Calculations with SevenNet-l3i5 in SevenNet 0.13.0 are made for one candidate after another, to find which of 12 crystals of three elements has an elastic constant C12 of 141.45 GPa within 5.00 GPa.

For each candidate, previous calculations provide the volume per atom, as shown below.

```
candidate  structure  volume per atom (Å³)
Co6NiPt        P-6m2                11.507
NbSF2         P4/mmm                20.388
InRuSn4       I4/mcm                23.781
Ta2Al3Rh    P6_3/mmc                15.568
Zr2TiZn         R-3m                19.756
Mn2CoPt       P4/mmm                13.655
CoNiPt2        I-4m2                13.477
LiGaS2          P3m1                22.119
GaInAs2         P3m1                26.781
HgPt6Sn         R-3m                16.997
Gd2BiN        P4/nmm                23.884
Ge2SnPb          R3m                31.176
```

Earlier results for crystals of three elements show that those with a larger volume per atom mostly have a lower elastic constant C12. This guides the choice of candidates.

The calculation for CoNiPt2, the first candidate, gives an elastic constant C12 of 219.35 GPa. As the value is above the target, NbSF2 is tried next, having a larger volume per atom (20.388 Å³). It yields 2.28 GPa. A linear estimate places the target at a volume per atom of about 15.957 Å³. Among the remaining candidates, Ta2Al3Rh is nearest with 15.568 Å³, and its result is 123.34 GPa. Drawing a straight line through the two latest results gives a volume per atom of about 14.847 Å³. Mn2CoPt, with 13.655 Å³, is closest among those left and yields 144.54 GPa. This lies within the tolerance of the target, and the crystal is the one looked for. The search ends after four runs.